Search over biaxial strain in the (0001) plane for a wanted volume per atom in ZnSiN2 (P3m1)

At which biaxial strain in the (0001) plane does the volume per atom of ZnSiN2 (P3m1) reach 11.20 Å³, within 0.03 Å³? Answered by PBE calculations in GPAW 26.7.0. Only -1.2, 0, +1.2 and +2.4 % are available as settings.

Start at 0 %, giving 10.79 Å³.

Because stretching a crystal usually gives it more volume and the current value is too low, +1.2 % is tried next. It gives 10.99 Å³.

The last two points, joined by a straight line, give about +2.5 %. Closest available is +2.4 %, giving 11.20 Å³.

This is within tolerance, and the search ends after three runs.